### Search among crystals that contain hafnium for a given mean nearest-neighbour distance

The task is to find, among 11 crystals that contain hafnium, one with a mean nearest-neighbour distance of 2.27 Å to within 0.03 Å. Candidates are calculated one by one with PET-OMat-S in UPET. For all candidates the mean atomic mass is available in advance:

| candidate | structure | mean atomic mass (u) |
|---|---|---|
| ZrHfTi2Si4Ge4 | P2 | 64.0 |
| HfTi4N5 | I4/m | 44.0 |
| Ca2Hf2S3O3 | Fmm2 | 58.1 |
| Hf4CN2 | Cmme | 107.7 |
| Hf6Sn2B | P-62m | 146.6 |
| HfNb2WO8 | Pmmm | 56.3 |
| HfTaCrN3 | P3m1 | 75.6 |
| ZrHf3Se8 | P2/m | 104.9 |
| HfTaGe | I4/mmm | 144.0 |
| HfVSi2 | Pmmm | 71.4 |
| SrHfSb2Se2 | P4mm | 111.3 |

The choice is guided by earlier results for crystals that contain hafnium, in which a higher mean atomic mass is mostly accompanied by a larger mean nearest-neighbour distance.

1. Starting with ZrHfTi2Si4Ge4, one obtains 2.62 Å.
2. The value lies above the target, so HfTi4N5, whose mean atomic mass of 44.0 u is lower, is calculated next, giving 2.11 Å.
3. Linear estimation from the last two results points to a mean atomic mass near 50.3 u. HfNb2WO8, whose mean atomic mass is 56.3 u, is the closest left, and it gives 2.06 Å.
4. The result for HfNb2WO8 moved away from the target, against the rule of thumb, so the mean atomic mass evidently does not decide the matter alone. With the result below the target, Ca2Hf2S3O3 follows, having a mean atomic mass of 58.1 u, which is higher. Its result is 2.26 Å.

As the value meets the target of 2.27 Å within the tolerance, the search ends with this crystal.